This search covers 10 crystals that contain titanium. The target is a band gap of 3.81 eV, with a tolerance of 0.10 eV, and I calculate the candidates singly with MS2 in VASP 6.6.1. I did not relax the structures in this step. They come from an earlier relaxation with PBEsol.

For every candidate I already have the mean atomic mass, given in this table.

```
candidate,structure,mean atomic mass (u)
HfTi3O8,C2/m,38
La2TiFeS6,Fm-3m,57
CaTi2PbO6,R3m,44
Ba2ZrTiO6,Amm2,51
HfTiO4,I4_1/a,48
HfTiSn2O6,I4mm,56
TiO2,P6_422,27
HfTi2N3,R32,53
La2TiGaO6,P4/mmm,49
TiTaO4,Cmmm,49
```

Earlier results for crystals that contain titanium show that those with a higher mean atomic mass mostly have a smaller band gap, and I used this to guide my choice. Starting with La2TiGaO6, I get 0.00 eV for the band gap. The value is too low. So the next pick is HfTi3O8, whose mean atomic mass is lower, at 38 u. It gives 2.32 eV. Since the result is too low, I moved to TiO2, whose mean atomic mass is lower at 27 u. The result is 3.80 eV. This crystal is the one that matches the target of 3.81 eV, so the search is complete.